The electron affinity of films with (11-20) faces: looking for a match

Which of 14 films with (11-20) faces has an electron affinity of 3.61 eV, within 0.09 eV? The electron affinity is calculated with r2SCAN+rVV10 in VASP, one candidate at a time. All structures entered the calculations already relaxed, the relaxation having been done with PBEsol.

The table below lists the candidates together with their band gap, as obtained in earlier calculations.

| candidate | crystal structure | film | band gap (eV) |
|---|---|---|---|
| In3As2P(11-20) | P3m1 | 8.5 Å | 1.319 |
| Sc2CS(11-20) | P3m1 | 5.6 Å | 1.266 |
| GaAlN2(11-20) | R3m | 9.4 Å | 2.451 |
| Ga2AsN(11-20) | P3m1 | 3.6 Å | 2.344 |
| CdPbTeSe(11-20) | R3m | 4.3 Å | 1.821 |
| SnC(11-20) | wurtzite | 7.1 Å, H-capped | 2.885 |
| LiGaS2(11-20) | – | 8 Å, S at the surface | 2.568 |
| Ge3Sn(11-20) | R3m | 6.3 Å, H-capped | 1.290 |
| Ga4AsPN2(11-20) | – | 7 Å, P at the surface | 0.859 |
| Ga2In2AsP2N(11-20) | – | 8 Å, N at the surface | 1.304 |
| MgZn2S3(11-20) | R3m | 3.8 Å | 3.745 |
| Al2B3SbN6(11-20) | – | 9 Å, Sb at the surface | 3.408 |
| AlBN2(11-20) | P3m1 | 8.6 Å | 3.090 |
| Al3Ga2AsP4(11-20) | R3m | 5.8 Å | 0.612 |

Among films with (11-20) faces, previous calculations indicate that a larger band gap usually goes with a smaller electron affinity. This trend informs which candidate to examine next.

The first candidate is Sc2CS(11-20), whose electron affinity comes out as 2.34 eV. The last result lies below the target, which points to a crystal with a smaller band gap. Al3Ga2AsP4(11-20), at 0.612 eV, produces 5.11 eV. A linear estimate from the last two results gives a band gap of about 0.966 eV. Ga4AsPN2(11-20) is nearest among those left. Its band gap is 0.859 eV, and it gives 4.43 eV. The search ends without a candidate to propose. Its guiding rule and the values computed so far narrow the band gap of the desired crystal to the range from 0.859 eV to 1.266 eV, and no candidate left untried falls inside it. Of the crystals examined, Ga4AsPN2(11-20) came closest, at 4.43 eV.